For MgZn3O4 (P3m1), which biaxial strain in the (0001) plane gives a mean nearest-neighbour distance of 1.9524 Å within 0.0010 Å? Calculations with rigid-ion Morse in LAMMPS decide. The admissible settings are -2.4, -1.2, 0 and +1.2 %, and no others.

Run 1 (0 %): 1.9666 Å. The value is too high. Given that stretching a crystal usually moves its atoms apart, the appropriate next setting is −2.4 %. The run with −2.4 % gives 1.9525 Å. This is within the tolerance, and the search ends.